The minimum direct gap of BN (wurtzite) is to reach 4.17 eV within 0.08 eV. The thickness of a film with (11-20) faces needed is found by calculations with LDA in the unnamed code. Calculations can be run at 3.8, 5.1, 6.4 and 7.7 Å and at no other settings.

Run 1 at 5.1 Å: 3.81 eV. Too low. One run does not show which way to go, so a second run at 3.8 Å: 2.62 eV.

That step moved away from the target. At 7.7 Å, on the other side, the result is 4.13 eV. The search is complete after three runs, as this result lies within tolerance.